We're looking among 14 crystals of three elements for one with an effective hole mass of 0.6 mₑ, to within 0.1 mₑ. We work through them one by one, using PBE+D3 in CP2K. The structures themselves were relaxed beforehand with PBEsol. Here is the minimum direct gap of each candidate, from earlier calculations:

```
candidate  structure  minimum direct gap (eV)
Al5As4P          R3m                     2.08
SiGe3O8          R-3                     1.48
KLiS2           P3m1                     1.38
Al5In2Sb7      I-4m2                     0.91
Cd4HgS5       P6_3mc                     0.67
Si2N2O        Cmc2_1                     5.78
Si4GeC5         P3m1                     2.81
SrCa3O4         C2/m                     3.75
Si3Ge3N8          Pm                     3.60
Si3SnO8         Immm                     3.44
Al5As2P3       I-4m2                     1.64
SnSiO4        C222_1                     3.08
MgZn5O6         P31m                     1.15
Al5In2P7       I-4m2                     1.49
```

For crystals of three elements, a larger minimum direct gap has mostly gone with a larger effective hole mass in earlier results, so that's a useful guide here.

We begin with Al5In2Sb7 and get an effective hole mass of 0.1 mₑ. This is too low. A crystal with a larger minimum direct gap is next. This is Al5As2P3, with a minimum direct gap of 1.64 eV. It gives 0.3 mₑ. The linear estimate from the last two results says minimum direct gap should be about 2.73 eV. We take Si4GeC5, with 2.81 eV, the closest left, and get 0.6 mₑ. That matches the target of 0.6 mₑ within the tolerance, so this crystal is the one we wanted.